Task: find the pressure at which the density of Fe2PO5 (I4_1/amd) reaches 4.24 g/cm³, within 0.01 g/cm³. Each run calculates the density with PBEsol in VASP 6.6.1. Each run must use one of the following settings: 0, 2.5, 5 and 10 GPa.

The search starts at 10 GPa with a result of 4.41 g/cm³. So far the value is too high. Given that pressure raises the density, 5 GPa is run next and produces 4.30 g/cm³. Drawing a straight line through the last two runs puts the target at about 2.3 GPa. The run at 2.5 GPa, nearest to it, gives 4.24 g/cm³. The result lies within the tolerance of the target, and the search stops after three runs.